## Adjustment of share of Se replaced by S to set the lattice parameter c of SbSeI (Pnma)

At what share of Se replaced by S does the lattice parameter c of SbSeI (Pnma) equal 10.3208 Å to within 0.0200 Å? This is determined by SevenNet-0+D3(BJ) calculations in SevenNet. Only the settings 0, 25, 50, 75 and 100 % can be computed.

The search begins at 75 %, where the value obtained is 10.2766 Å. Result below target, direction unknown. Second run at 100 %: 10.1713 Å. The value moved away from the target. The setting is therefore changed in the opposite direction, to 25 %, giving 10.4737 Å. With the target enclosed between the values at 25 % and 75 %, the next setting is 50 %, which lies between them. It yields 10.3716 Å. Between the neighbouring settings 50 % and 75 % the result passes 10.3208 Å, yet both results lie outside the tolerance. The best available setting is 75 %, giving 10.2766 Å. A linear estimate puts the target at roughly 63 %.

The table gives every run in order of execution.

| share replaced (%) | c (Å) |
|---|---|
| 75 | 10.2766 |
| 100 | 10.1713 |
| 25 | 10.4737 |
| 50 | 10.3716 |